**Zn5Te4Se (Imm2) and biaxial strain in the (001) plane: a step-by-step search for a wanted volume per atom**

Here we search for the biaxial strain in the (001) plane that brings the volume per atom of Zn5Te4Se (Imm2) to 26.906 Å³, to within 0.020 Å³. Each trial is a calculation with PBEsol in GPAW 26.7.0. Only 0, +0.75, +1.5 and +2.25 % are available as settings for the runs, and any answer must be chosen from among them.

A first run at 0 % gives us 26.588 Å³. With a value that is too low, we can use what physics tells us to pick the next setting. In this case stretching a crystal usually gives it more volume, which points toward +1.5 %, and that setting gives 26.914 Å³. This is close enough to 26.906 Å³ to count as a match, so no further runs are needed. In total we made two runs. For a more precise answer, interpolation between the runs puts exactly 26.906 Å³ at about +1.463 %.